Using VASP with PBEsol, several runs were made to find the biaxial strain in the (0001) plane at which AlBAsN (R3m) has a density of 4.250 g/cm³, allowing a difference of 0.010 g/cm³. It should be kept in mind that runs are possible only at -3, -2, -1 and 0 %.

The search starts at -1 %, where the result is 4.322 g/cm³. At this stage the value is too high. Since stretching a crystal usually lowers its density, the search moved to 0 %, and the calculation there gave 4.248 g/cm³.

This meets the target of 4.250 g/cm³ within the tolerance, and the search ends. Interpolation between the runs gives about -0.03 % as the setting for exactly 4.250 g/cm³.